## Among crystals of space group P4/mmm: finding a crystal with a given volume per atom

Among 11 crystals of space group P4/mmm, we looked for one with a volume per atom of 13.907 Å³, within 0.200 Å³. The volume per atom was calculated with PBE in Quantum ESPRESSO 7.5, candidate by candidate. For each candidate, the mean atomic mass was known in advance. The table gives it.

| candidate | mean atomic mass (u) |
|---|---|
| Ni3PdSi8 | 42 |
| NaPb | 115 |
| TaAl2Ru3 | 90 |
| AlRu2Mo | 81 |
| CoCuO2 | 39 |
| CrMoO6 | 30 |
| Al2PtIr | 110 |
| NaGaO2 | 31 |
| NiAgPt2 | 139 |
| Mn6SiGeC2 | 45 |
| MnCoNi6 | 58 |

Among crystals of space group P4/mmm, a higher mean atomic mass had mostly gone with a larger volume per atom in earlier results. We used this to choose.

The first candidate was CoCuO2. Its volume per atom came out as 9.669 Å³.

This was too low. We picked AlRu2Mo, with a higher mean atomic mass of 81 u. The result was 14.280 Å³.

This was too high. We picked Mn6SiGeC2, with a lower mean atomic mass of 45 u. The result was 10.694 Å³.

That was too low. So a crystal with a higher mean atomic mass came next: MnCoNi6, with 58 u. It gave 11.164 Å³.

The search ended without a match. The results so far and the search rule put the wanted mean atomic mass between 58 u and 81 u. No untried candidate lay in that range. The closest result was that of AlRu2Mo, at 14.280 Å³.